To see where the volume per atom of Al2Cu (I4/mcm) comes to 16.6 Å³ within 0.3 Å³, I varied the share of Al replaced by Sn and calculated each case with r2SCAN+SOC in the unnamed code. Runs are possible only at 0, 25, 50, 75 and 100 %.

I began with 25 %, which gave 15.8 Å³. The result fell short of the target. I needed a second point to find the direction, so I tried 0 %. That gave 14.4 Å³. The last two runs, joined by a straight line, point to about 39 %. I went with 50 %, the closest I could do, which gave 17.3 Å³. I could not find a setting within the tolerance. The target, 16.6 Å³, lies between what I got for 25 % and for 50 %, which are next to each other in the list. 50 % is closer, with 17.3 Å³, and linear interpolation suggests the target would be reached near 38 %.

The table below collects the runs described above, in the order in which I made them.

| share replaced (%) | volume per atom (Å³) |
|---|---|
| 25 | 15.8 |
| 0 | 14.4 |
| 50 | 17.3 |